A search was made for the biaxial strain in the (0001) plane that brought the mean nearest-neighbour distance of Bi2Se (P-3m1) to 3.065 Å, within 0.001 Å, using calculations with rVV10 in the unnamed code. Only the settings -0.5, 0, +0.5 and +1 % were accessible to the calculations.

The initial setting was 0 %, for which 3.068 Å was obtained.

The current value was too high, and because stretching a crystal usually moves its atoms apart, the search turned to the side this implied. At -0.5 % the result was 3.065 Å.

As this was within the tolerance, the search stopped at that point.